For IrRe3 (I4/mmm) I looked for the biaxial strain in the (001) plane that gives a strain normal to the plane of -0.887 %, accepting a deviation of up to 0.200 %. The calculations were done with r2SCAN in VASP 6.6.1. Only the following settings can be run: -2, -1, +1 and +2 %.

A first calculation at -1 % yields 0.847 %. The value so far is too high. Since a crystal that is stretched in a plane usually gets thinner across it, I moved to +2 %, which gave -1.803 %.

A straight line through the last two runs reaches the target at about +1.0 %. The nearest available setting is +1 %, which gives -0.876 %. The result is within tolerance of the target, so no further runs are needed. Total: three runs.